The aim is to find the biaxial strain in the (001) plane at which the minimum direct gap of Y2HfO5 (Cmcm) reaches 4.426 eV, within 0.020 eV. Calculations with PBEsol in VASP are used to answer this. The choice is limited to -1.2, 0, +1.2 and +2.4 %, because runs were possible only at these settings.

At +2.4 %, the first calculation gives 4.099 eV.
With the first run at the limit of the range and its value too low, only the settings on the far side were left to try. 0 % came next and gave 4.371 eV.
The last step went the right way but not far enough, so the next run is at -1.2 %, further on. It gives 4.413 eV.
This is within the tolerance, so the search ended after three runs.